### Tuning the mean nearest-neighbour distance of WMoS4 (single layer) by strain along the line at right angles to a shortest lattice vector under uniaxial stress

Exercise: at which strain along the line at right angles to a shortest lattice vector under uniaxial stress does the mean nearest-neighbour distance of WMoS4 (single layer) reach 2.403 Å, within 0.001 Å? Calculations with MACE-MPA-0 in MACE answer this. The search is restricted to -2, -1, 0, +1 and +2 %, since no other settings can be run.

Run 1, at 0 %, gives 2.415 Å. The value is too high. We know that stretching a crystal usually moves its atoms apart, so -2 % is the setting to try, and it yields 2.402 Å. Close enough to 2.403 Å, within the tolerance. Done.